Selecting one of the crystals that contain tungsten by its volume per atom

This search goes through 11 crystals that contain tungsten to find a volume per atom of 12.497 Å³ within 1.000 Å³. The calculations use PBE in VASP 6.6.1, one candidate at a time. The mean atomic mass of each candidate is already known and is listed below.

```
candidate          mean atomic mass (u)
Cr2WMoN2 (P4mm)                   68.63
Sr2CuWSe6 (Fm-3m)                 89.65
WMoN2 (P6_3/mmc)                  76.95
TiWSe5 (I4mm)                     89.51
W2CO (P-6m2)                      98.92
WSnSe5 (I4mm)                     99.63
AlCuWMo (F-43m)                   92.58
Hf2TiWN4 (P2/m)                   80.59
TaNbW2 (C2/c)                    160.38
HfWO5 (Pmn2_1)                    63.19
Li2WSnO6 (R3)                     41.24
```

For crystals that contain tungsten, earlier results link the mean atomic mass to the volume per atom. Those with a higher mean atomic mass mostly have a larger volume per atom. The search makes use of this trend.

Starting with TiWSe5, the result is 37.996 Å³. Since the value is too high, Li2WSnO6 is taken next for its lower mean atomic mass of 41.24 u. The result is 10.763 Å³. The result is below the target. A higher mean atomic mass is chosen next: HfWO5, with 63.19 u, which gives 14.527 Å³. By the search rule and the results so far, the wanted crystal should have a mean atomic mass from 41.24 u to 63.19 u. Among the untried candidates, none has a mean atomic mass in this range. The search therefore ends here. The closest result is 10.763 Å³, obtained for Li2WSnO6.